### Finding the pressure that gives InGaZnO4 (R3m) its target lattice parameter a

The question for InGaZnO4 (R3m) is at which pressure its lattice parameter a reaches 3.3032 Å, within 0.0030 Å. We answer it with PET-OMAD-S calculations in UPET 0.3.1. Keep in mind that the calculations can only be done at 0, 2.5, 5 and 10 GPa.

Our first run is at 10 GPa. It comes out at 3.2631 Å. So far the result is too low. We know that pressure usually shortens the lattice parameters, so that points to 5 GPa as the next setting. It gives 3.2894 Å.

The straight line through the two most recent runs hits the target around 2.4 GPa. At 2.5 GPa, the nearest available setting, we get 3.3040 Å. That is inside the tolerance, so the search stops here after three runs.